The task is to find which of 13 crystals that contain niobium has a formation energy of -0.398 eV/atom, give or take 0.040 eV/atom. Each candidate is calculated in turn with PET-MAD-S 1.6, using UPET.

For each of the candidates, the mean nearest-neighbour distance is known from previous calculations:

```
candidate,structure,mean nearest-neighbour distance (Å)
Ta6NbC7,R-3m,2.2290
TaNb3WC5,R3m,2.2197
TaNb3As2N2,Cm,2.3481
Nb2CN,Amm2,2.2403
TaNbP2,Pmm2,2.5353
Nb5Te4,I4/m,2.8407
TiNbGa6,C2/m,2.6649
NbSe4,P4/mcc,2.5599
TaNb5N6,Cm,2.2194
HfTi4NbC6,P3m1,2.1995
Ti3Nb2N5,R-3m,2.1449
TaNb3As2P2,Cm,2.5527
TaNb2VN4,R3m,2.1296
```

The choice of candidates is guided by what earlier results show for crystals that contain niobium: a larger mean nearest-neighbour distance usually comes with a higher formation energy.

The calculation for HfTi4NbC6, the first candidate, gives -0.999 eV/atom. Too low, so we move to a larger mean nearest-neighbour distance. The choice is NbSe4, whose mean nearest-neighbour distance is 2.5599 Å, and its result is -0.607 eV/atom. To bring the value up toward the target, we take TiNbGa6, with a larger mean nearest-neighbour distance of 2.6649 Å. Its result is -0.374 eV/atom. This result is within the tolerance, and so this crystal is the answer to the search.